### Selection of crystals that contain lanthanum by minimum direct gap

Among 11 crystals that contain lanthanum, a crystal with a minimum direct gap of 4.1 eV within 0.1 eV is sought. The minimum direct gap is obtained for one candidate after another from vdW-DF2 calculations in SIESTA 5.4.2. The crystal structures used here had previously been relaxed with r2SCAN.

Known values of the mean atomic mass for the candidates are as follows.

```
candidate    structure  mean atomic mass (u)
La4LuSc3O12        P-1                 52.87
La2ScAlS6       P4/mmm                 54.21
LaBi3O8             Cm                 74.49
LaMnPO          P4/nmm                 60.21
La2ScAlSe6      P4/mmm                 82.36
LaAlO3            R-3c                 42.78
LaSO              Cmce                 62.32
LaLuO3            C2/m                 72.38
LaNbO4           P-4m2                 49.30
La2TaNbO8           P2                 56.64
La2ScAlO6       P4/mmm                 44.58
```

Among crystals that contain lanthanum, a higher mean atomic mass has in earlier results mostly gone with a smaller minimum direct gap. The choice of candidates is guided accordingly. Starting with LaNbO4, the calculation yields a minimum direct gap of 2.1 eV. With the result too low, a candidate with a lower mean atomic mass is selected, namely LaAlO3 at 42.78 u. It yields 4.1 eV. This is the crystal in question, and no further candidates are examined.